### Finding the biaxial strain in the (001) plane that gives RuAs2 (Pnnm) a target volume per atom

The aim is to find the biaxial strain in the (001) plane at which RuAs2 (Pnnm) has a volume per atom of 16.3 Å³, to within 0.1 Å³. Calculations use PBEsol in VASP 6.6.1. Calculations can be done at -1, 0, +1 and +2 % only.

We start at +2 %. The result is 17.1 Å³. So far the value is too high. We know that stretching a crystal usually gives it more volume. The search therefore moves to +1 % and obtains 16.8 Å³. Drawing a straight line through the last two results gives about -0.7 %. At -1 %, the nearest setting, the result is 16.3 Å³. The result meets the target of 16.3 Å³ within the tolerance. The search ends after three runs.